For B4AsP2N (Amm2), we look for the pressure that gives a lattice parameter b of 6.2334 Å within 0.0050 Å. Each run is a calculation with GFN1-xTB in tblite 0.8.0. The setup permits calculations at 0, 4, 8 and 12 GPa, and no other values can be chosen.

The first run, at 8 GPa, gives 6.1592 Å. It is known that pressure usually shortens the lattice parameters. With the present value too low, the search therefore continues with 0 GPa, and the result is 6.2314 Å. This agrees with the target of 6.2334 Å within the tolerance, which concludes the search after two runs.